Our task is to locate the strain along [001] under uniaxial stress that brings the transverse strain of MgSe2O5 (C2/c) to 0.6 %, within 0.1 %, by means of PET-OMat-S+D3(BJ) calculations in UPET. The search is restricted to the settings at which runs can be performed, namely -2.4, -1.2, +1.2 and +2.4 %.

We begin at +2.4 %, which yields -0.4 %. Because a crystal that is stretched in one direction usually shrinks across it, a result that is too low tells us on which side of the current setting to look. The next run uses +1.2 % and yields -0.2 %. From a linear estimate based on the last two runs, the target should be reached at about -3.6 %. The run at -2.4 %, the nearest possible setting, gives 0.5 %. The result is within the tolerance, so the target of 0.6 % is met and no further runs are needed.